### Finding a chosen effective electron mass among crystals that contain indium

Which of 10 crystals that contain indium has an effective electron mass of 0.40 mₑ, within 0.01 mₑ? The effective electron mass is calculated for one candidate at a time. The calculations use r2SCAN+D3(BJ) in VASP. We start from known values. Earlier calculations give the minimum direct gap of all candidates, listed here.

```
candidate           minimum direct gap (eV)
In4TeSeS2 (Cm)                         1.00
In2TeSe (P6_3mc)                       0.58
In2Ge4O11 (P-1)                        1.62
In8TeSe4S3 (P3m1)                      0.58
InBr3 (C2/m)                           3.16
Al4In3As3P4 (R3m)                      1.55
Ga5In3Se6S2 (P3m1)                     1.22
Ga2InTeSe2 (Cm)                        0.89
Ga3In3Te4Se2 (Cm)                      0.87
InCuCl4 (C2/m)                         0.94
```

The choice is guided by earlier results. In crystals that contain indium, the minimum direct gap and the effective electron mass mostly rise together. A larger minimum direct gap points to a larger effective electron mass. The first calculation is for Ga5In3Se6S2. It gives an effective electron mass of 0.15 mₑ. Too low. The next candidate needs a larger minimum direct gap. That is InBr3, at 3.16 eV. Its result is 0.40 mₑ. This is the crystal we were looking for.